Out of 12 crystals that contain nitrogen, the goal is one with a density of 3.2 g/cm³, within 0.3 g/cm³. Candidates are calculated one after another with PW91 in SIESTA.

The mean atomic mass of each candidate, known in advance, is listed here.

```
candidate,structure,mean atomic mass (u)
MgScGaSnN4,Pm,39.2
Sc2BN3,P-3m1,23.8
VN,WC type,32.5
ScAl2InN4,Pm,33.7
ScV2BrN2,P-6m2,42.5
ScInN2,P3m1,46.9
Si3N4,P6_3/m,20.0
Hf2MoCN2,Imm2,82.2
ScInN2,P4/mmm,46.9
MgZn2N2,P-3m1,36.6
Y2Sc3N5,I4/mmm,38.3
HfNb2WN2,P4mm,96.0
```

Looking at earlier results for crystals that contain nitrogen, the ones with a higher mean atomic mass mostly show a higher density, so the mean atomic mass serves as a guide in the choice.

For Y2Sc3N5, the first one tried, the density is 4.9 g/cm³. To bring the value down, the next candidate needs a lower mean atomic mass. That is Sc2BN3, with 23.8 u, which gives 4.2 g/cm³. That is too high, so the next candidate should have a lower mean atomic mass: Si3N4, with 20.0 u. It gives 3.1 g/cm³. So this crystal is the one, found after three runs.